This section identifies which of 9 crystals that contain titanium has a formation energy of −1.95 eV/atom, within 0.04 eV/atom. We calculated candidates one by one with PBEsol in VASP.

We list below the volume per atom of each candidate. The values come from earlier calculations.

| candidate | structure | volume per atom (Å³) |
|---|---|---|
| Ti3MoSi2 | Fmm2 | 14.785 |
| TiW2 | CdI2 type | 15.607 |
| ZrTi7N8 | P2/m | 9.636 |
| TiMo4N5 | R-3m | 9.732 |
| TiCoGe | P31m | 13.265 |
| TiPtSn2Se8 | C2/m | 24.430 |
| TiNbAl6 | C2/m | 15.617 |
| TiGaSb | Fdd2 | 17.969 |
| TiNb3N4 | Pm-3m | 10.230 |

Earlier results for crystals that contain titanium show that those with a larger volume per atom mostly have a higher formation energy. We used this to guide the choice. TiCoGe was calculated first. It gives −0.67 eV/atom. The value is too high. The next candidate, ZrTi7N8, has a smaller volume per atom of 9.636 Å³ and gives −1.93 eV/atom. Its value matches −1.95 eV/atom within the tolerance, so this crystal is the one we looked for.